Here is the search for an elastic constant C33 of 160.4 GPa, within 6.0 GPa, among 10 crystals that contain indium. The elastic constant C33 was calculated for one candidate at a time, with PBE in the unnamed plane-wave code.

From earlier calculations, the mean nearest-neighbour distance of each candidate is as follows:

```json
[
  {"candidate": "GaInBAs3", "structure": "P3m1", "mean nearest-neighbour distance (Å)": 2.32},
  {"candidate": "InCuO2", "structure": "P6_3/mmc", "mean nearest-neighbour distance (Å)": 1.94},
  {"candidate": "ScAl2In3N6", "structure": "P31m", "mean nearest-neighbour distance (Å)": 2.00},
  {"candidate": "GaInSe3", "structure": "R-3", "mean nearest-neighbour distance (Å)": 2.62},
  {"candidate": "AlGa2In2P5", "structure": "I-4m2", "mean nearest-neighbour distance (Å)": 2.45},
  {"candidate": "In2CO", "structure": "P3m1", "mean nearest-neighbour distance (Å)": 2.21},
  {"candidate": "InBSbP", "structure": "R3m", "mean nearest-neighbour distance (Å)": 2.21},
  {"candidate": "In4SbP3", "structure": "P3m1", "mean nearest-neighbour distance (Å)": 2.62},
  {"candidate": "In5AsP4", "structure": "R3m", "mean nearest-neighbour distance (Å)": 2.59},
  {"candidate": "GaInO3", "structure": "R3m", "mean nearest-neighbour distance (Å)": 2.01}
]
```

For crystals that contain indium, previous results suggest that where the mean nearest-neighbour distance is larger, the elastic constant C33 is mostly lower. I let that guide the search.

I started with In4SbP3, which came out at 104.0 GPa. Being below the target, this pointed towards a smaller mean nearest-neighbour distance, so I took AlGa2In2P5 next, with a mean nearest-neighbour distance of 2.45 Å, and got 108.6 GPa. Since the result is below the target, I picked GaInBAs3, whose mean nearest-neighbour distance is smaller, at 2.32 Å. It came out at 158.3 GPa. This crystal fits the target, so no further candidates needed checking.